This search examines 9 crystals of space group P-4m2 for a Debye temperature of 452.1 K, with a tolerance of 10.0 K. Each candidate is calculated individually with LDA, using SIESTA. Known values of the mean atomic mass are listed for each candidate in the table below.

```
candidate   mean atomic mass (u)
GaAlSb2                    85.06
Hg2SeS                    128.05
GaInN2                     53.14
LiIn3P2Te2                 83.57
GaBP2                      35.62
LiAgSnN2                   52.31
Si2GeSn                    61.88
LiAgPbN2                   70.00
In3AuP2Te2                107.32
```

For crystals of space group P-4m2, earlier results indicate that the Debye temperature is mostly lower where the mean atomic mass is higher. This trend is used to choose the next candidate.

LiAgPbN2 is calculated first. Its Debye temperature is 287.8 K. As the result falls short of the target, the next candidate should have a lower mean atomic mass. GaBP2, at 35.62 u, is chosen and yields 629.8 K. The last two results, joined by a straight line, point to a mean atomic mass of about 53.48 u. Calculation for the nearest remaining candidate, GaInN2 with 53.14 u, returns 458.4 K. This result matches the target within the tolerance, so the crystal is the one being looked for. The search required three runs.